### Tuning the density of NbPb2BiO6 (P4/mmm) by pressure

At which pressure does the density of NbPb2BiO6 (P4/mmm) reach 9.28 g/cm³, within 0.02 g/cm³? This was determined by PBEsol calculations in the unnamed plane-wave code. Runs can be carried out at 0, 2, 4 and 6 GPa and at no other settings.

The first run, at 0 GPa, gives 9.00 g/cm³.

The result up to this point is too low. Given that pressure raises the density, the setting 4 GPa is taken next, and it gives 9.27 g/cm³.

This value meets the target within the tolerance, and the search is therefore complete.